Calculations with PBEsol in the unnamed plane-wave code are used to find at which pressure the volume per atom of AlAgSe2 (I-42d) comes to 23.35 Å³, within 0.04 Å³. Runs are possible only at 0, 0.5, 1, 1.5 and 2 GPa.

A first calculation at 0 GPa yields 24.05 Å³. The value so far is too high. Since pressure lowers the volume per atom, the next setting is 1 GPa. It gives 23.68 Å³.

A straight line through the last two runs reaches the target at about 1.89 GPa. The nearest available setting is 2 GPa. It gives 23.34 Å³. That is close enough to 23.35 Å³. No further runs are needed.